**Locating a wanted maximum zone-centre phonon frequency without LO shift among crystals of space group Cm**

This entry searches 9 crystals of space group Cm for a maximum zone-centre phonon frequency without LO shift of 200.11 cm⁻¹ within 20.00 cm⁻¹, calculating one candidate at a time by MACE-MPA-0 in MACE. The following table collects the bulk moduli of the candidates, taken from earlier calculations.

| candidate | bulk modulus (GPa) |
|---|---|
| Zn3CuO4 | 123.4 |
| Si11Ge | 84.8 |
| Si3Ge3Sn2 | 64.9 |
| ScAlIn2O6 | 120.1 |
| FePdB | 211.7 |
| Ge3Pb | 48.8 |
| Ti4SiGe3 | 106.2 |
| NbGa2SbO8 | 153.1 |
| In3CuAu2Sn6 | 46.3 |

Earlier results for crystals of space group Cm show that those with a higher bulk modulus mostly have a higher maximum zone-centre phonon frequency without LO shift, and I use this to guide the choice.

Beginning with Si11Ge, I get 412.93 cm⁻¹. Too high. I therefore pick Ge3Pb, whose bulk modulus is lower at 48.8 GPa, and obtain 251.79 cm⁻¹. The value exceeds the target. Next comes In3CuAu2Sn6, with a lower bulk modulus of 46.3 GPa, and it gives 150.76 cm⁻¹. The search ends without a match. From the results so far and the rule that guided the search, the wanted crystal should have a bulk modulus between 46.3 GPa and 48.8 GPa, but none of the untried candidates falls in that range. The closest result was that of In3CuAu2Sn6, at 150.76 cm⁻¹.